The following question is considered: which of 9 crystals that contain nickel has a density of 7.1 g/cm³, within 0.3 g/cm³? The density is obtained with PBEsol in VASP, one candidate after another.

For all candidates the mean atomic mass is known in advance. The values are given in the following table.

| candidate | mean atomic mass (u) |
|---|---|
| Ni3PtSi3Ge (Pm) | 66.01 |
| CoNiSbI (P3m1) | 91.57 |
| NiPtSi (P6_3/mmc) | 93.95 |
| CaHfNi4Si4 (C2/m) | 56.57 |
| Ni4AgAuSn2 (R3m) | 97.13 |
| Ni6Ag2BiSb (Pmm2) | 89.86 |
| NiPtO2 (R-3m) | 71.44 |
| Al4Ni (I4/mmm) | 33.32 |
| Al3Ni2 (P-3m1) | 39.67 |

In earlier results for crystals that contain nickel, the density mostly rises with the mean atomic mass, a higher mean atomic mass going with a higher density. This trend guides the selection.

The first candidate is NiPtSi, for which a density of 12.6 g/cm³ is obtained. The value is too high. The next candidate is therefore CaHfNi4Si4, whose mean atomic mass is lower, at 56.57 u, and for which 6.7 g/cm³ is obtained. A straight line through the last two results places the target at a mean atomic mass of about 59.10 u. Of the candidates left, Ni3PtSi3Ge comes nearest, with 66.01 u, and it gives 8.5 g/cm³. For a target of 7.1 g/cm³, the results and the rule of the search point to a mean atomic mass between 56.57 u and 66.01 u. None of the candidates not yet computed has a mean atomic mass in this range, and the search was therefore concluded after three runs. The closest result was that of CaHfNi4Si4, at 6.7 g/cm³.